### Adjusting biaxial strain in the (0001) plane to reach a target mean nearest-neighbour distance for SiGe6Sn5 (P31m)

The task is to find the biaxial strain in the (0001) plane at which SiGe6Sn5 (P31m) has a mean nearest-neighbour distance of 2.557 Å, to within 0.002 Å. I use r2SCAN in the unnamed code for the runs. Runs are possible at -1, 0, +1 and +2 %, and at no settings outside this list.

The first run, at 0 %, gives 2.544 Å.
So far the result has been too low. Stretching a crystal usually moves its atoms apart, which is why I chose +2 % for the next run. The result was 2.569 Å.
The straight line through the last two results crosses the target at about +1.0 %. At the nearest setting, +1 %, I get 2.557 Å.
The search is complete after three runs, as the result falls within the tolerance.